The task is to pick from 16 single layers the one whose ionisation energy comes within 0.070 eV of 6.412 eV. Calculations with PBE0@PBE in GPAW are run for one candidate at a time. The calculations were done on structures relaxed beforehand with a separate method, PBE. The band gap of every candidate is already known from earlier calculations, and the values are collected in the following table.

```
candidate,band gap (eV)
Bi4TeS5,2.20
Ga3SbTe6,1.27
Mo3Te4Se2,2.32
ZrHfPt2Se8,2.17
CdI2,4.12
WSe2,2.68
SbI3,3.51
BiSb3Se6,1.65
AuCl,4.04
Bi3SbTe2Se4,2.02
BiSbI6,3.62
Bi4Te3S3,1.55
Sn2Se3S,2.09
As2Te3,1.53
SnSe2,2.09
Zr2PtSe3S3,2.22
```

Among single layers, earlier results show that a larger band gap mostly goes with a higher ionisation energy. This trend helps us decide which candidate to try next.

The first candidate is Bi4Te3S3, and its ionisation energy comes out as 6.196 eV. The value lies below the target, so the next candidate should have a larger band gap. We take Bi3SbTe2Se4, with 2.02 eV, and obtain 6.413 eV. With this result the search ends, since the crystal matches the target of 6.412 eV.